# Adjusting biaxial strain in the (001) plane to reach a chosen mean nearest-neighbour distance in Ti3Sb (Pm-3n)

The mean nearest-neighbour distance of Ti3Sb (Pm-3n) should come to 2.6433 Å (tolerance 0.0030 Å). The biaxial strain in the (001) plane is varied, and each setting is calculated with r2SCAN in VASP. We can set up runs at -2.4, -1.6, -0.8 and 0 % and at no other setting.

First run at 0 %: 2.6803 Å. So far the value is too high. Known from physics: stretching a crystal usually moves its atoms apart. Next run uses -1.6 % and gives 2.6433 Å. With 2.6433 Å at -1.6 %, the search ends.